The target is a minimum direct gap of 0.47 eV for Hf2TiS6 (P-3m1), with a tolerance of 0.01 eV. The setting varied is biaxial strain in the (0001) plane. Each run is an optB88-vdW calculation in CP2K 2026.2. The crystal structures had been relaxed with PBE+D3(BJ) before these calculations. Calculations can be run at -0.8, 0, +0.8 and +1.6 % and at no other settings.

Starting at 0 % gives a value of 0.42 eV.

This is too low. One run does not show which way to go, so a second run is made at −0.8 %. It gives 0.47 eV. The result meets the target within the tolerance. No further runs are needed.